We have 12 crystals of four elements and want the one whose effective hole mass is 0.96 mₑ, within 0.07 mₑ. Each candidate gets its own r2SCAN+rVV10 calculation in the unnamed code, one after another. To start with, this is the band gap of each candidate from earlier calculations:

| candidate | structure | band gap (eV) |
|---|---|---|
| Li2Nb2PbO7 | I4/mmm | 1.990 |
| GaIn3Se3S | Pm | 0.937 |
| Bi4Sb2Te8S | C2/m | 0.421 |
| LaTa2AlS8 | Cm | 1.109 |
| GaIn3Se3S | P3m1 | 0.903 |
| Ga3SbAsP | Imm2 | 0.710 |
| NaY2CuS4 | Cmcm | 1.128 |
| LaBiTe2O | P4/nmm | 0.682 |
| Li2NbBiO6 | R3 | 2.061 |
| Ge4TeSe2S | Cm | 0.994 |
| Ga2GeSb2S7 | P3m1 | 0.504 |
| Sc2TaBiO8 | I-4 | 2.046 |

Earlier results for crystals of four elements show that a larger band gap mostly goes with a larger effective hole mass, and we use that to pick the next candidate.

Our first pick is Li2NbBiO6. It comes out at 2.06 mₑ. The value lies above the target. A crystal with a smaller band gap should help, so NaY2CuS4 (1.128 eV) is next, giving 0.73 mₑ. The value is too low. The next choice is therefore Li2Nb2PbO7, which has a larger band gap of 1.990 eV, and its result is 0.98 mₑ. This is the one we wanted, and the search ends after three runs.